Finding the share of Sb replaced by As that gives Ga2SbP (P-4m2) a target mean nearest-neighbour distance

We want the mean nearest-neighbour distance of Ga2SbP (P-4m2) to come to 2.4945 Å, give or take 0.0040 Å, and we look for the share of Sb replaced by As that does this. Each run is a PBE calculation in the unnamed code. Only 0, 33.3, 66.7 and 100 % can be chosen as settings for a run.

We begin with 100 %, which gives 2.4203 Å. With the first run at one end of the range giving too low a value, the search can only continue toward the other end. The next step is 66.7 %, which yields 2.4399 Å. That step helped but did not reach the target, so we continue to 33.3 % and get 2.4642 Å. We moved in the right direction, just not far enough. The next run, at 0 %, gives 2.4962 Å. This is close enough to 2.4945 Å, so the search is complete after four runs.